The goal is a crystal with a minimum direct gap of 5.6 eV, within 0.2 eV, from a pool of 14 crystals that contain silicon. Calculations with LAK, run in VASP 6.6.1, check the candidates one by one. The structures themselves come from an earlier relaxation with PBE.

The following table lists the known mean atomic mass of each candidate.

| candidate | structure | mean atomic mass (u) |
|---|---|---|
| SiGeO4 | Pmma | 27.45 |
| SiC | zinc blende | 20.05 |
| Si2CO6 | C2 | 18.24 |
| SiGeO4 | P2_1 | 27.45 |
| SiGe3S8 | C2 | 41.87 |
| SiO2 | fluorite | 20.03 |
| ZrSi3O8 | R3m | 25.29 |
| Si5Sn2Pb | Pm | 73.13 |
| Si6GeSn | R3m | 44.98 |
| Si7PbC8 | P3m1 | 31.24 |
| SiGe3 | P3m1 | 61.49 |
| Si3Ge3N8 | P-6 | 29.59 |
| Si2GeO6 | C2 | 24.98 |
| SiGeO4 | C222_1 | 27.45 |

A pattern from earlier results for crystals that contain silicon helps here: those whose mean atomic mass is higher mostly have a minimum direct gap that is smaller.

We begin with Si2GeO6. Its minimum direct gap comes out as 5.3 eV. The value falls short, which calls for a lower mean atomic mass. Next comes SiC, with 20.05 u, and it yields 5.5 eV. This crystal meets the target, and the search stops here.